The question here is at which shear strain between [001] and [010] the mean nearest-neighbour distance of YScIn2N4 (Cm) reaches 2.2670 Å, within 0.0009 Å. We answer it with PBEsol calculations in GPAW 26.7.0. The available settings are limited to 0, +1.5, +3 and +4.5 %.

The first run, at +1.5 %, gives 2.2731 Å. Since the value is too high and one run shows no direction, we add a run at 0 %. It comes out at 2.2793 Å.

A linear estimate from the last two runs points to about +3.0 %. The nearest setting we can use is +3 %, and it gives 2.2670 Å. The result falls within the tolerance, so the search is finished after three runs.